### Crystals of two elements screened by minimum direct gap

Task: among 12 crystals of two elements, find one whose minimum direct gap is 4.7 eV, within 0.3 eV. The minimum direct gap comes from mTASK calculations in VASP, done one at a time. The crystal structures were relaxed beforehand with r2SCAN+D3(BJ). The known mean atomic masses of the candidates are listed below.

```json
[
  {"candidate": "SnF4", "structure": "C2/c", "mean atomic mass (u)": 39},
  {"candidate": "GaSe", "structure": "P6_3/mmc", "mean atomic mass (u)": 74},
  {"candidate": "SiF4", "structure": "C2/c", "mean atomic mass (u)": 21},
  {"candidate": "Se2C", "structure": "Pnma", "mean atomic mass (u)": 57},
  {"candidate": "NiO2", "structure": "P6_3mc", "mean atomic mass (u)": 30},
  {"candidate": "BSe", "structure": "R-3m", "mean atomic mass (u)": 45},
  {"candidate": "SnO", "structure": "Pmn2_1", "mean atomic mass (u)": 67},
  {"candidate": "SnS2", "structure": "CdI2 type", "mean atomic mass (u)": 61},
  {"candidate": "BS", "structure": "R-3m", "mean atomic mass (u)": 21},
  {"candidate": "GeF4", "structure": "C2/c", "mean atomic mass (u)": 30},
  {"candidate": "HfSe2", "structure": "CdI2 type", "mean atomic mass (u)": 112},
  {"candidate": "BSe", "structure": "P-3m1", "mean atomic mass (u)": 45}
]
```

In crystals of two elements, as earlier results show, the minimum direct gap mostly falls as the mean atomic mass rises: a higher mean atomic mass goes with a smaller minimum direct gap. This guides the search.

For a start, BSe (R-3m) is taken. Its minimum direct gap is 3.9 eV.

The value lies below the target, so the next candidate needs a lower mean atomic mass. SnF4, with 39 u, gives 4.9 eV.

That settles it: this is the crystal that was looked for.